### Searching films with (001) faces for a target ionisation energy

Among 9 films with (001) faces, which one has an ionisation energy of 4.70 eV, within 0.08 eV? We calculate the ionisation energy one candidate at a time with PBE in VASP. All crystal structures had been relaxed with PBEsol before these calculations were run.

From earlier calculations we already know the band gap of each candidate, which is listed here:

| candidate | crystal structure | film | band gap (eV) |
|---|---|---|---|
| PbS(001) | rock salt | 14.8 Å | 0.74 |
| PbF2(001) | P2_12_12_1 | 16.1 Å | 4.15 |
| Si(001) | diamond | 21.7 Å, H-capped | 0.79 |
| ScTaO4(001) | C2/m | 19.5 Å | 3.45 |
| Sc2SnO5(001) | – | 10 Å, O at the surface | 3.32 |
| Si3Ge2(001) | C2/m | 10.6 Å, H-capped | 1.09 |
| LiAlO2(001) | P4_12_12 | 6.3 Å | 3.89 |
| SiO2(001) | P4_12_12 | 8.8 Å | 3.67 |
| SiGeN2O(001) | P2_1 | 19.2 Å | 2.82 |

Among earlier results for films with (001) faces, those with a larger band gap mostly have a higher ionisation energy, so that is what guides the choice here.

The first candidate is SiO2(001), with an ionisation energy of 8.07 eV. The value lies above the target. A crystal with a smaller band gap should help, so PbS(001) (0.74 eV) is next, giving 4.21 eV. Drawing a straight line through the last two points, the target should sit near a band gap of 1.11 eV. The closest remaining candidate is Si3Ge2(001), at 1.09 eV, which gives 4.74 eV. That matches the target of 4.70 eV, so this is the crystal the search was after.